## Crystals that contain cadmium: looking for a chosen shear modulus

The aim is to find, among 12 crystals that contain cadmium, one whose shear modulus is 45.9 GPa to within 2.0 GPa. Each candidate is calculated in turn with MACE-MPA-0+D3(BJ), using MACE. We already have the volume per atom for all candidates from earlier calculations. Here they are:

```
candidate            volume per atom (Å³)
Zn3CdS4 (P-43m)                     20.81
Mg2Cd4SeS5 (P3m1)                   24.85
Li4Cd2SiGeO8 (C2)                   12.18
Mg3Cd3Se5S (P3m1)                   26.90
Cd4Hg4Te6SeS (Pmm2)                 33.11
Al2CdSiO6 (P-3m1)                   10.76
Zn4CdHgS6 (Pm)                      21.38
GaIn3Cd2O8 (R-3m)                   13.52
MgZnCd2Te4 (Cm)                     33.02
La2CdSnO6 (P2_1/c)                  14.32
CdBi2O6 (Pmn2_1)                    14.56
CdTe (P3_221)                       30.65
```

For crystals that contain cadmium, earlier calculations suggest that the volume per atom and the shear modulus tend to move in opposite directions: a larger volume per atom mostly means a lower shear modulus. That guides which candidate to try.

We start with Mg2Cd4SeS5, which gives a shear modulus of 13.2 GPa. That is too low, so a crystal with a smaller volume per atom is next: Al2CdSiO6, whose volume per atom is 10.76 Å³. It gives 52.0 GPa. From a straight line through the last two results, the target lies at a volume per atom of about 12.98 Å³. The best match left is GaIn3Cd2O8, with 13.52 Å³, and it gives 44.8 GPa. That fits the target of 45.9 GPa, so this crystal is the answer.